Our question is this: which thickness of a film with (001) faces brings the density of states near the Fermi level of W (bcc) to 1.01 states/eV per atom, to within 0.06 states/eV per atom? To find out, we run calculations with PBE in GPAW 26.7.0. We can only run the calculations at the following settings: 4.8, 9.6, 14.3 and 19.1 Å. Values in between are not available.

We start at 4.8 Å and get 1.95 states/eV per atom.

Here is what we know so far: the first run used the end of the range, and its value is too high. The remaining settings all lie on one side of it. Trying 9.6 Å next, we get 0.98 states/eV per atom. We have hit the target of 1.01 states/eV per atom closely enough, so no more runs are needed. In total the search took two runs.